Finding the share of Pb replaced by Sr that gives PbF2 (fluorite) a target longitudinal speed of sound

The task is to find the share of Pb replaced by Sr at which PbF2 (fluorite) has a longitudinal speed of sound of 3.674 km/s, within 0.080 km/s. Calculations with PBEsol in VASP provide the answer. You can run the calculation only at 0, 25, 50, 75 and 100 %.

The first run, at 25 %, gives 3.956 km/s.

That is too high, and one run does not show which way to go, so the second run uses 0 %. It gives 3.710 km/s. That meets the target within the tolerance. The search ends here, after two runs.